At which strain along [1-100] under uniaxial stress does the density of Ti3Co3Si2Ge (P-6) reach 6.551 g/cm³, within 0.006 g/cm³? LDA calculations in SIESTA are used to find out. The accessible settings are limited to -2.4, -1.2, 0, +1.2 and +2.4 %.

We start at −1.2 % and obtain 6.643 g/cm³.

Because stretching a crystal usually lowers its density, a value that is too high points to 0 % as the next setting. That run gives 6.610 g/cm³.

By a linear estimate, the target lies at about +2.1 %. The next run uses +2.4 %, the nearest available, and gives 6.549 g/cm³.

That matches the target of 6.551 g/cm³ within the tolerance, and the search stops here.

All runs described above are listed below in the order they were made.

| strain (%) | density (g/cm³) |
|---|---|
| −1.2 | 6.643 |
| 0 | 6.610 |
| 2.4 | 6.549 |